Which of 12 crystals that contain nitrogen has a density of 13.5 g/cm³, within 0.4 g/cm³? To find out, we run PBE calculations in CP2K, one candidate per run. For every candidate, we already know the mean atomic mass, listed here:

```
candidate	structure	mean atomic mass (u)
Sr6BiAsN2	Fm-3m	83.76
Sc3BN4	P3m1	25.21
CrW2CN2	Amm2	76.62
HfSi2N4	I-42d	41.53
TaVN2	P4/mmm	64.98
W2MoN3	P-6m2	84.28
Ga2B3As2N3	Cm	36.37
ZrHfVN3	Imm2	60.45
Ti2N2O	Cmc2_1	27.95
Li2Ta3NbIn2N8	C222	61.96
Si2GeN4	I-42d	26.40
ZrHf2CN2	I4/mmm	81.37
```

Because earlier results for crystals that contain nitrogen show a higher mean atomic mass mostly paired with a higher density, the mean atomic mass guides which candidate to try.

The search opens with Li2Ta3NbIn2N8, with a density of 9.4 g/cm³. The result lies below the target. The next candidate therefore has a higher mean atomic mass, namely W2MoN3 at 84.28 u, and gives 13.6 g/cm³. That matches 13.5 g/cm³, so the search ends here after two runs.